# Adjustment of biaxial strain in the (001) plane toward a set volume per atom for LaLuO3 (P2_1/m)

This search sought the biaxial strain in the (001) plane giving LaLuO3 (P2_1/m) a volume per atom of 14.75 Å³, within 0.02 Å³. All runs used MACE-MPA-0 with MACE 0.3.16. Runs were possible only at -1, 0, +1 and +2 %.

The first run, at 0 %, gave 14.62 Å³. The value so far was too low. Since stretching a crystal usually gives it more volume, the next run used +1 %, which gave 14.72 Å³. The direction was right, the step too small. The next run, at +2 %, gave 14.80 Å³. The target, 14.75 Å³, was bracketed by +1 % and +2 % but not reached within the tolerance by either. Of the two, +1 % was closer and gave 14.72 Å³. On a straight line between the results, the target fell at about +1.4 %.